The question for this entry: which of 12 crystals that contain aluminium has a band gap of 5.8 eV, within 0.2 eV? We calculate the band gap with TASK in VASP 6.6.1, one candidate at a time. The crystal structures were relaxed beforehand with r2SCAN, not with the method used for these values.

Each candidate's mean atomic mass is known in advance and given below.

```
candidate          mean atomic mass (u)
AlGa3O6 (R3)                       33.2
AlN (rock salt)                    20.5
AlHgSbS (R3m)                      95.3
AlGaO3 (R3c)                       28.9
HfNbAlN3 (P-3m1)                   56.7
Al3BAsP3 (Pmm2)                    32.4
AlGa3As3P (Pmm2)                   61.5
Al4PN3 (Pm)                        22.6
Al5Ga3Sb4As4 (Cm)                  70.7
InAlSb2 (R3m)                      96.3
AlAgS2 (I-42d)                     49.7
La2AlInO6 (R-3)                    51.6
```

Earlier results for crystals that contain aluminium show that those with a higher mean atomic mass mostly have a smaller band gap. We use this to guide the choice among the candidates.

For AlGa3As3P, the first candidate, the band gap is 2.0 eV. Below target, so we go to AlN, whose mean atomic mass is lower at 20.5 u. Result: 6.4 eV. The linear estimate says a mean atomic mass of about 26.1 u. We pick AlGaO3, whose mean atomic mass of 28.9 u is the closest available, and obtain 5.9 eV. That is close enough to 5.8 eV, and this crystal is the one we were after.